I looked for a crystal among 17 crystals that contain oxygen with a band gap of 1.045 eV, give or take 0.200 eV. Each candidate was calculated in turn with vdW-DF-C09 in SIESTA. Before these calculations, the structures had been relaxed with HSE06.

Known mean atomic mass of the candidates:

```
candidate          mean atomic mass (u)
La2MgHfO6 (R-3)                    57.7
InGaZnO4 (R3m)                     44.8
ZrSnO4 (I4_1md)                    45.7
SiO2 (P3_221)                      20.0
ZnGeO3 (Pnma)                      37.2
Ca2ScTaO6 (Fm-3m)                  40.2
CaWO4 (I4_1/a)                     48.0
SiO2 (P6_3/mmc)                    20.0
ZrO2 (rutile)                      41.1
ScTaSn2O6 (Fm-3m)                  55.9
Ti3SiO8 (P3m1)                     25.0
TiO2 (P6_3/mmc)                    26.6
ScTaPb2O6 (Fm-3m)                  73.6
Ba4P2O (Cmce)                      89.6
ZrSn3O8 (Immm)                     47.9
TiO2 (Pbcn)                        26.6
ScVO4 (I4_1/amd)                   26.6
```

Earlier results for crystals that contain oxygen show that those with a higher mean atomic mass mostly have a smaller band gap. I used this to guide the choice.

First candidate: La2MgHfO6, with 4.385 eV. To bring the value down I chose Ba4P2O, with a higher mean atomic mass (89.6 u). It gives 1.171 eV. This is the crystal I was looking for, so the search ends here.